The aim is to find the share of Pb replaced by Ge at which Pb4TeSe2S (single layer) has a formation energy of −0.3841 eV/atom, within 0.0200 eV/atom. Method: SevenNet-l3i5 in SevenNet. Calculations can be done at 0, 25, 50, 75 and 100 % and at no other setting.

Starting at 75 % gives −0.1962 eV/atom.

The value is above the target. With one run the direction is unknown, so a second run follows at 25 %. It gives −0.3853 eV/atom.

This is within the tolerance of the target, so the search ends.